Hunting through single layers for a target work function

The task: find among 12 single layers one whose work function is 4.92 eV, within 0.03 eV. I worked through the candidates one at a time with PBE+D3(BJ) in the unnamed plane-wave code.

Here is the mean nearest-neighbour distance of each candidate, as found in earlier calculations.

| candidate | mean nearest-neighbour distance (Å) |
|---|---|
| Sb4As3Br3 | 2.81 |
| ZrTe2 | 2.90 |
| LaCeTe6 | 3.17 |
| TaMoSe4 | 2.56 |
| NbSe2 | 2.60 |
| NbSnSe2S2 | 2.53 |
| TiTe2 | 2.76 |
| Ta2NiS5 | 2.34 |
| TaSeS | 2.50 |
| Cr2MoS6 | 2.28 |
| HfTe2 | 2.88 |
| TaWS4 | 2.43 |

Earlier results offer a useful hint for single layers. Those with a larger mean nearest-neighbour distance mostly have a smaller work function, so I chose with that in mind. The first candidate is TaWS4, and its work function comes out as 5.81 eV. Since the value is too high, I chose LaCeTe6, with a mean nearest-neighbour distance of 3.17 Å, which is larger. The result is 4.79 eV. That is too low, so next comes a crystal with a smaller mean nearest-neighbour distance: ZrTe2, with 2.90 Å. It gives 4.83 eV. Since the value is too low, I chose Sb4As3Br3, with a mean nearest-neighbour distance of 2.81 Å, which is smaller. The result is 4.93 eV. That meets the target of 4.92 eV, so this crystal is the one.